**Setting the mean nearest-neighbour distance of W3MoS8 (Pmm2) by biaxial strain in the (010) plane**

Calculations with GFN1-xTB in tblite 0.8.0 were run to find the biaxial strain in the (010) plane that brings the mean nearest-neighbour distance of W3MoS8 (Pmm2) to 2.4296 Å, within 0.0008 Å. Runs are restricted to -0.8, 0, +0.8 and +1.6 %, and no intermediate settings can be computed.

Starting at −0.8 %, the calculation yields 2.4136 Å. So far the value is too low. Since stretching a crystal usually moves its atoms apart, the next setting lies on the side that corrects this, and 0 % gives 2.4186 Å. According to a straight line through the last two runs, about +1.76 % should meet the target. The run at +1.6 %, the closest setting, gives 2.4292 Å. Since the result falls within the tolerance of the target, the search ends.